For AlAs (wurtzite), the strain along [11-20] under uniaxial stress was varied to bring the band gap to 2.04 eV, within 0.03 eV. Each run was a G0W0@PBE calculation in ABINIT. For the geometry, structures that had previously been relaxed with PBEsol were used. The only settings at which runs could be carried out were -3.6, -2.4, -1.2 and 0 %.

I started at 0 %, which gave 2.30 eV.
Since the first run had been at the end of the available settings and its value was too high, the remaining candidates all lay on one side. Running -1.2 % next gave 2.21 eV.
A linear estimate from the last two runs put the target at about -3.5 %. The closest setting available was -3.6 %, and the run there gave 1.97 eV.
A straight line through the last two runs reached the target at about -2.9 %. The nearest available setting was -2.4 %, which gave 2.10 eV.
The search ended without a suitable setting. The target of 2.04 eV lay between the results for -3.6 % and -2.4 %, which are neighbouring settings, but neither result was within the tolerance. The closer one was -2.4 %, with 2.10 eV, and a straight line between the two results reached the target at about -3.0 %.